# Finding the thickness of a film with (10-10) faces that gives PdTe2 (CdI2 type) a target mean nearest-neighbour distance

The goal is the thickness of a film with (10-10) faces that brings the mean nearest-neighbour distance of PdTe2 (CdI2 type) to 2.686 Å, within 0.001 Å. We calculate with SevenNet-0 in SevenNet. Runs exist only at the following settings: 7.1, 10.6, 14.2 and 17.7 Å.

The search begins at 7.1 Å, which gives 2.671 Å. The search opens at the extreme setting, and the result falls short of the target. Settings on one side are all that is left, and the next run, at 10.6 Å, yields 2.677 Å. We keep the direction and extend the step to 17.7 Å, which returns 2.692 Å. The target lies between the results at 10.6 Å and 17.7 Å, so the next run goes to 14.2 Å, between them. It gives 2.685 Å. That matches the target of 2.686 Å within the tolerance, and the search ends after four runs.